In this example we ask at which pressure the density of HgI (I4/mmm) reaches 7.870 g/cm³, within 0.040 g/cm³. We answer the question with calculations using rev-vdW-DF2 in VASP 6.6.1. It should be kept in mind that runs are possible at 0, 0.5, 1 and 2 GPa and at no other settings.

The first run, at 0 GPa, gives 7.660 g/cm³. Our result is too low, and we use what is known to decide the next step. As pressure raises the density, the appropriate setting is 0.5 GPa. With it we obtain 7.881 g/cm³. The result meets the target of 7.870 g/cm³ within the tolerance, and no further runs are needed.